Strain along [010] under uniaxial stress as a handle on the minimum direct gap of TiO2 (C2/m)

We look for the strain along [010] under uniaxial stress at which TiO2 (C2/m) has a minimum direct gap of 3.04 eV, within 0.01 eV, using PBEsol in VASP 6.6.1. The set of possible settings is limited to -3, -2, -1 and 0 %.

The first run, at 0 %, gives 2.95 eV.

Starting from an extreme setting gave a value that is too low. That leaves settings on one side only, and the next run, with -1 %, gives 2.98 eV.

A straight line through the last two runs reaches the target at about -3.0 %. The nearest available setting is -3 %, which gives 3.04 eV.

That is close enough to the target of 3.04 eV, and the search stops.